# Tuning the in-plane stress of Sn4TeSe3 (Cmmm) by biaxial strain in the (010) plane

At which biaxial strain in the (010) plane does the in-plane stress of Sn4TeSe3 (Cmmm) equal 1.384 GPa, within 0.300 GPa? The question is answered by PET-OMat-S calculations in UPET. The setting can take only the values -2.4, -1.2, +1.2 and +2.4 %, and no others are available for calculation.

The search begins at −2.4 %, where the result is −3.327 GPa.

At this stage the result was too low. It is known that more stretching needs more tensile stress. Accordingly, the search moved to +1.2 %, where the calculated value was 1.367 GPa.

This satisfies the tolerance. In total the search comprised two runs.